### The minimum direct gap of crystals that contain gallium and the search for a target value

Among 13 crystals that contain gallium, a crystal with a minimum direct gap of 1.546 eV is sought, with a tolerance of 0.090 eV. Each candidate is calculated in turn, using LDA in VASP. Each crystal structure had first been relaxed using r2SCAN.

The following table lists the mean atomic mass, which is known for every candidate.

| candidate | structure | mean atomic mass (u) |
|---|---|---|
| Al2Ga3Sb5 | Imm2 | 87.2 |
| Al2GaAs3 | P3m1 | 58.1 |
| AlGaCu2O4 | Imm2 | 36.0 |
| GaInO3 | R32 | 46.5 |
| Ga5AsP3N | Imm2 | 53.0 |
| Al3GaSb4 | R3m | 79.7 |
| GaAlN2 | P3m1 | 31.2 |
| AlGa4As5 | R3m | 68.0 |
| HfZnGa2N4 | I-42m | 54.9 |
| Al2Ga3As5 | Imm2 | 63.8 |
| Al2Ga3P5 | Imm2 | 41.8 |
| Al2Ga3N5 | Imm2 | 33.3 |
| AlGa3InP5 | R3m | 50.6 |

Within crystals that contain gallium, earlier results show a trend. Those whose mean atomic mass is higher mostly have a minimum direct gap that is smaller. This trend guides which candidate is taken next.

Beginning with GaAlN2, the calculated minimum direct gap is 2.625 eV. Since the result lies above the target, a crystal with a higher mean atomic mass is taken next: Ga5AsP3N, at 53.0 u, which gives 0.414 eV. Line through the last two results: mean atomic mass ≈ 41.8 u. Nearest candidate left is Al2Ga3P5 at 41.8 u. It gives 1.488 eV. With this result, the target of 1.546 eV is met within the tolerance. The crystal sought has thus been found.